**Which share of Tl replaced by Rb gives GaTlTeSe (Fmmm) the lattice parameter c we want?**

For GaTlTeSe (Fmmm), the aim is a lattice parameter c of 11.884 Å, within 0.030 Å. The question is what share of Tl replaced by Rb gets there, and PBEsol calculations in VASP answer it. The calculations can only be run at a fixed set of settings: 0, 25, 50, 75 and 100 %.

A first calculation is made at 25 %. It returns 11.799 Å. This lies below the target. A second run at 75 % is needed to find the direction, and it gives 12.095 Å. Drawing a straight line through the last two results points to roughly 39 %. The closest setting on offer, 50 %, yields 11.883 Å. With that, the target of 11.884 Å is met within the tolerance after three runs.